**Screening single layers that contain sulfur by in-plane Young's modulus**

This search goes through 12 single layers that contain sulfur to find one whose in-plane Young's modulus is 56.08 N/m, within 3.00 N/m. Candidates are run one at a time with PBE in VASP. Earlier calculations give the mean nearest-neighbour distance of each candidate, listed in the table below.

\begin{tabular}{lr}
\hline
candidate & mean nearest-neighbour distance (Å) \\
\hline
MoS2 & 2.4105 \\
Cd2SeS & 2.7126 \\
TiSeS & 2.4613 \\
ZrSeS & 2.6161 \\
PtS2 & 2.3995 \\
Hf3Te2SeS3 & 2.6423 \\
NbMoS4 & 2.4373 \\
Pb2SeS & 2.7618 \\
Sn2SeS & 2.6800 \\
Ge2SeS & 2.4680 \\
GeSnSe2S2 & 2.5368 \\
MoTeS & 2.5322 \\
\hline
\end{tabular}

For single layers that contain sulfur, earlier results suggest that the in-plane Young's modulus is mostly lower when the mean nearest-neighbour distance is larger. The choice of candidates follows this trend.

The search begins with TiSeS, whose in-plane Young's modulus is 62.46 N/m.

The result is above the target. We move to a crystal with a larger mean nearest-neighbour distance, MoTeS at 2.5322 Å, and obtain 100.33 N/m.

Here the rule of thumb fails: the result for MoTeS lies further from the target. The mean nearest-neighbour distance is only part of the picture, and the search continues. Since the value is too high, we pick Cd2SeS, whose mean nearest-neighbour distance is larger at 2.7126 Å. The calculation gives 56.21 N/m.

This is the crystal the search was looking for.